For Al (fcc), the pressure giving an elastic constant C12 of 62.4 GPa (within 0.6 GPa) is determined by PET-OMAD-S calculations in UPET. Results can be obtained for 0, 2.5, 5 and 10 GPa, but not for intermediate or other settings.

The run at 10 GPa comes first and gives 90.7 GPa. With the value of the first run too high at the extreme setting, the search can proceed in one direction only. It continues with 2.5 GPa, giving 64.5 GPa. The change went the right way but fell short, so the next run is at 0 GPa, giving 61.3 GPa. With the target of 62.4 GPa falling between the results for the neighbouring settings 0 GPa and 2.5 GPa, and neither within tolerance, the search ends without a match. The best available setting is 0 GPa, giving 61.3 GPa. The target would be reached at about 0.9 GPa on a straight line between the two.